Problem: which of 12 crystals of four elements has a band gap of 2.06 eV within 0.10 eV? The band gap is calculated one candidate at a time with HSE06@PBE in GPAW. Structures: relaxed with PBEsol prior to these calculations.

For every candidate the mean atomic mass is available in advance:

| candidate | structure | mean atomic mass (u) |
|---|---|---|
| LaTaGe2O6 | C2/m | 56.1 |
| HfGeSn2O8 | P2/m | 51.4 |
| CaLa2ZrO6 | P2_1/c | 50.5 |
| Mg2SiSnN4 | I-42m | 31.4 |
| KLaZr2O6 | P4/mmm | 45.6 |
| BaCdPF | P4/nmm | 74.9 |
| Ba2TaBiSe6 | Fm-3m | 113.8 |
| In4SiSnO10 | Amm2 | 47.9 |
| Mg3CdTe2Se2 | Pm | 74.8 |
| CsSnI2Cl | Pmmm | 108.2 |
| YBi2IO4 | P4/mmm | 87.2 |
| AlGa4InP6 | Cm | 50.5 |

The choice is guided by earlier results for crystals of four elements, in which a higher mean atomic mass was mostly accompanied by a smaller band gap.

Calculation begins with HfGeSn2O8, which gives 3.30 eV. Since the value lies above the target, BaCdPF is chosen for its higher mean atomic mass of 74.9 u. It yields 1.86 eV. A linear estimate gives about 71.6 u for the mean atomic mass required. Among the candidates not yet calculated, Mg3CdTe2Se2 is closest at 74.8 u. Its result is 1.99 eV. The tolerance is met, and this crystal is the one looked for. The search took three runs.